## Searching among single layers that contain iodine for a target minimum direct gap

Which of the 12 single layers that contain iodine reaches a minimum direct gap of 0.82 eV, within 0.08 eV? The candidates are calculated in turn with LDA, using VASP 6.6.1.

For each candidate, the mean nearest-neighbour distance has already been calculated. These values are collected in the following table.

```
candidate,mean nearest-neighbour distance (Å)
NbSeI2,2.552
MgI2,2.879
ZrHfAs2I2,2.763
HgI2,2.779
CuI,2.541
ZrHfP2I2,2.701
SrSnI2F2,2.729
CaSnI2F2,2.647
NbSI2,2.497
CdI2,2.943
ZrHfI2N2,2.424
Sb2IBrO2,2.548
```

Earlier results for single layers that contain iodine show that those with a larger mean nearest-neighbour distance mostly have a larger minimum direct gap. This guides the choice of the next candidate.

1. The search opens with NbSeI2. Its minimum direct gap is 0.57 eV.
2. Since the value lies below the target, ZrHfP2I2 follows, with its larger mean nearest-neighbour distance of 2.701 Å. It yields 0.87 eV.

With this value the target of 0.82 eV is met within the tolerance, and this crystal is taken as the one sought.